Out of 11 crystals of space group Pm that contain arsenic, we want the one with a band gap of 0.491 eV, give or take 0.020 eV. Each candidate gets its own PBEsol run in GPAW. We already know the formation energy of each candidate from earlier calculations. Here they are.

\begin{tabular}{lr}
\hline
candidate & formation energy (eV/atom) \\
\hline
AlGa4In3As8 & -0.26 \\
In6AsP5 & -0.21 \\
AlGaIn2Sb2As2 & -0.18 \\
Al10Sb3As2P5 & -0.36 \\
Al4Ga4SbAs7 & -0.33 \\
Cu4BiAs2PS4 & -0.17 \\
In4SbAs2P & -0.15 \\
In6SbAsP4 & -0.17 \\
Sc2AlGa4InAs8 & -0.38 \\
Mg4CdHgAs4 & -0.39 \\
AlIn2As3 & -0.27 \\
\hline
\end{tabular}

We look at earlier results for crystals of space group Pm that contain arsenic. Those with a higher formation energy mostly show a smaller band gap. So we choose with that in mind.

We start with In6AsP5. Its band gap comes out at 0.364 eV. That's below the target. We go for a lower formation energy: AlGa4In3As8, with -0.26 eV/atom. Result: 0.000 eV. The result for AlGa4In3As8 moved away from the target. That goes against the rule of thumb. So the formation energy isn't all that counts. We keep going. Since the value falls short of the target, the next candidate should have a lower formation energy. The choice falls on Sc2AlGa4InAs8 (-0.38 eV/atom), which gives 0.504 eV. That is within the tolerance of the target. So we have found it, after three runs.